The question is which of 12 crystals that contain indium has a band gap of 0.59 eV, within 0.04 eV. I calculated the band gap for one candidate at a time, with PBEsol in FLEUR MaX-R8.1. The geometries come from an earlier relaxation with PBE. That is not the method behind the values here.

This table lists the known mean atomic mass of every candidate.

```
candidate,structure,mean atomic mass (u)
Sc3InN4,Pm-3m,38.2
InH2F,P4/mmm,34.0
GaIn3Sb2As2,R3m,100.9
Ga5InN6,Cm,45.6
In2S3,R-3c,65.2
LiInO,P4/mmm,45.9
ScIn3O6,P-3m1,48.5
Ga2InSn3,I-4m2,101.7
AlInAsP,R3m,61.9
AlInSbN,R3m,69.4
AlGa2InO6,R3,37.7
Sc3InN4,C2/c,38.2
```

Earlier results tell us something about crystals that contain indium. When the mean atomic mass is higher, the band gap is mostly smaller. I relied on that.

The search began with AlGa2InO6. That gives 2.34 eV. Too high, so I picked GaIn3Sb2As2, whose mean atomic mass is higher at 100.9 u. Its result is 0.00 eV. That is too low. So the next candidate has a lower mean atomic mass: In2S3, at 65.2 u. It gives 0.19 eV. This falls short. ScIn3O6 has a lower mean atomic mass, 48.5 u, so I tried it next. It gives 1.04 eV. From the last two runs, a linear estimate gives a mean atomic mass of roughly 57.3 u. AlInAsP has 61.9 u, the nearest of those left. The result is 0.56 eV. This is the one. The search among the crystals stops here.